### Finding the pressure that gives Ni2CuSn (Amm2) a set volume per atom

The chgnet package calculations with CHGNet 0.3.0 guide the search. The target is a volume per atom of 12.94 Å³ for Ni2CuSn (Amm2), within 0.02 Å³. We vary the pressure. We can run the calculation only at 0, 1.5, 3, 4.5 and 6 GPa.

We start at 0 GPa. The result is 13.29 Å³. Physics points the way here: pressure lowers the volume per atom. With the value too high, we pick 1.5 GPa. The result is 13.16 Å³. The linear estimate from the last two runs is about 4.0 GPa. The nearest setting we can use is 4.5 GPa. The result is 12.93 Å³. This is close enough. We end the search here.